Target for Al (fcc): a density of 4.39 g/cm³, within 0.20 g/cm³. I vary the share of Al replaced by In and calculate each setting with MACE-MPA-0 in MACE 0.3.16. Runs are possible at 0, 25, 50 and 75 % only, so I have to work with those points.

At 75 % the first run gives 6.27 g/cm³. My first run was at one end of the range of settings, and its value came out too high. That leaves only settings on one side, so I ran 50 % next. It gives 5.36 g/cm³. Drawing a straight line through the last two results, I expect the target near 23 %. I run the closest setting, 25 %, and get 4.31 g/cm³. The result matches the target of 4.39 g/cm³ closely enough, so I end the search.